**Finding the thickness of a film with (111) faces that gives In2Pt (antifluorite) a chosen density of states near the Fermi level**

Here we search for one setting. What thickness of a film with (111) faces brings the density of states near the Fermi level of In2Pt (antifluorite) to 0.42 states/eV per atom? We accept any result within 0.01 states/eV per atom. The runs use FLEUR with PBE. Our choice is limited to 3.7, 7.5, 11.2 and 14.9 Å. Any other setting is outside what we can compute.

Our starting point is 11.2 Å. There the value is 0.51 states/eV per atom. The value is above the target. With a single point we cannot yet see the direction. We try 7.5 Å. The result is 0.58 states/eV per atom. The value moved away from the target. We reverse and run at 14.9 Å. This gives 0.42 states/eV per atom. That is within the tolerance, so the search ends.

Here is the full list of runs. The order is the order of calculation.

| thickness (Å) | DOS within 0.2 eV of the Fermi level (states/eV per atom) |
|---|---|
| 11.2 | 0.51 |
| 7.5 | 0.58 |
| 14.9 | 0.42 |